Search among 14 crystals that contain hafnium for a minimum direct gap of 3.729 eV, within 0.100 eV. Each minimum direct gap is calculated separately, with PBEsol in VASP.

We start from known values. Earlier calculations give the following formation energy for the candidates:

```
candidate	formation energy (eV/atom)
Sr3HfTiO7 (I4mm)	-3.286
HfTi2GeO8 (P2)	-2.897
Ba2HfSe4 (I4/mmm)	-1.761
SrMgHfPbO6 (Pmm2)	-2.359
HfSiN2O (Cc)	-1.949
HfSn2Pb3O9 (Cmmm)	-1.861
HfSiSn2O8 (R3m)	-2.147
HfSi2GeO8 (I-4m2)	-2.610
SrCaHf2O6 (Fm-3m)	-3.411
ZrHfGeO6 (P3m1)	-2.731
HfZnCu2S4 (I-4)	-0.802
BaSrZrHfO6 (P4_2/mmc)	-3.427
Hf4Hg3SnO12 (Im-3)	-2.358
ZrHf3S8 (Pmm2)	-1.376
```

Earlier data on crystals that contain hafnium help here. Those with a higher formation energy tend to have a smaller minimum direct gap. So the formation energy points to the next candidate. First candidate: HfSiSn2O8, giving 2.837 eV. The last result is too low. So a crystal with a lower formation energy is next: HfTi2GeO8, with -2.897 eV/atom. It gives 2.805 eV. The result for HfTi2GeO8 moved away from the target. This goes against the rule of thumb. So the formation energy is not all that counts. The search goes on. Since the result is too low, the next candidate has a lower formation energy. This is SrCaHf2O6, with -3.411 eV/atom. Its result: 3.653 eV. The result is within the tolerance. The search ends with this crystal.